## Finding the biaxial strain in the (0001) plane that gives Mg3Sb2 (P-3m1) a set mean nearest-neighbour distance

The task was to find the biaxial strain in the (0001) plane that brought the mean nearest-neighbour distance of Mg3Sb2 (P-3m1) to 2.8680 Å, within 0.0050 Å. Calculations were done with r2SCAN in VASP. The search was limited to the settings for which runs were possible, namely -3, -1.5, 0, +1.5 and +3 %.

A first run at 0 % gave 2.8793 Å. The result so far was too high. It is known that stretching a crystal usually moves its atoms apart, so -3 % was chosen next and gave 2.8265 Å. The target lay between the results at -3 % and 0 %, so the next run was at -1.5 %, between them. It gave 2.8525 Å. Between the neighbouring settings -1.5 % and 0 % the result passed the target of 2.8680 Å, but both values were outside the tolerance. We therefore recorded 0 %, whose value of 2.8793 Å was closest, and noted that a straight line between the two results reached the target at about -0.6 %.